# Finding the share of Sb replaced by Bi that gives GaSb (zinc blende) a target density

The goal is the share of Sb replaced by Bi that brings the density of GaSb (zinc blende) to 6.5 g/cm³, within 0.1 g/cm³. We calculate with PBEsol in the unnamed code. Runs exist only at the following settings: 0, 25, 50, 75 and 100 %.

We start at 0 % and obtain 5.6 g/cm³. A value that is too low at the outermost setting leaves only one direction open. The search therefore tries 25 % next and obtains 6.0 g/cm³.

A straight line through the two latest runs hits the target at roughly 56 %. At 50 %, the nearest available setting, the result is 6.5 g/cm³. The result is close enough to the target, and no further run is needed.